Screening crystals of four elements by band gap

The task is to find, among 11 crystals of four elements, the one with a band gap of 1.9 eV within 0.1 eV. Calculations with PBE in GPAW treat the candidates one by one. The calculations use crystal structures relaxed beforehand with another method, PBEsol.

Each candidate comes with a known mean atomic mass, given below.

| candidate | structure | mean atomic mass (u) |
|---|---|---|
| Sc2V2CuIr | P4/mmm | 74.6 |
| Sr2ZrHfO6 | P4/m | 54.1 |
| LuSc2BiO6 | P4/mmm | 57.0 |
| MnFeCo2Ni4 | Pmm2 | 57.9 |
| Zn4Be2Te3Se3 | Cm | 74.9 |
| Pb4TeSe2S | Cm | 143.3 |
| TaCu3As2I2 | Cc | 96.9 |
| ZrGe2SnO8 | Cmmm | 40.3 |
| ScGaIn2O6 | P-6m2 | 44.0 |
| MgZnSi2O6 | R3 | 24.2 |
| Sr2Cu2SiGe | Pmm2 | 67.2 |

Among crystals of four elements, a higher mean atomic mass mostly goes with a smaller band gap, according to earlier results. The search uses this to choose candidates.

Starting with MgZnSi2O6, the search obtains 4.6 eV. That is too high, so the next candidate has a higher mean atomic mass: Zn4Be2Te3Se3, with a mean atomic mass of 74.9 u. It gives 1.5 eV. By a linear estimate, the target corresponds to a mean atomic mass of about 68.4 u. Of the candidates left, Sr2Cu2SiGe with 67.2 u comes closest and returns 0.0 eV. The step to Sr2Cu2SiGe goes the wrong way despite the rule of thumb. The mean atomic mass guides the search only roughly. Since the value lies below the target, the search picks ZrGe2SnO8, whose mean atomic mass of 40.3 u is lower. It gives 1.9 eV. The crystal therefore fits the target, which ends the search.